Sought is the biaxial strain in the (001) plane at which CaZnAg (C2/m) has an in-plane stress of -0.868 GPa, within 0.200 GPa. Calculations with WC in SIESTA are used. Calculations can be carried out only at -1.5, -0.75, +0.75 and +1.5 %.

Starting at +0.75 %, the result is 0.897 GPa. It is known that more stretching needs more tensile stress. With the current value too high, -1.5 % was therefore chosen next, and -1.699 GPa was obtained.

A linear estimate from the last two runs puts the target near -0.78 %. At -0.75 %, the closest setting available, -0.889 GPa is obtained. With this, -0.868 GPa is matched within the tolerance after three runs, and the search is closed.

Listed below are all of the runs mentioned, in the order in which they were performed.

| strain (%) | in-plane stress (GPa) |
|---|---|
| 0.75 | 0.897 |
| -1.5 | -1.699 |
| -0.75 | -0.889 |